At which strain along [100] under uniaxial stress does the volume per atom of WMo3Te8 (Imm2) come to 25.413 Å³, within a tolerance of 0.020 Å³? Calculations with r2SCAN+rVV10, carried out in VASP 6.6.1, are used to answer this. Runs were possible at -2.4, -1.6, -0.8 and 0 % only, and the discussion below is confined to these settings.

As a starting point, the calculation at −1.6 % gives 25.550 Å³.

At −2.4 %, the calculation gives 25.420 Å³. This setting was selected because the preceding value was too high and because stretching a crystal usually gives it more volume. As this value is within the tolerance of the target, the search is concluded, having required two runs in total.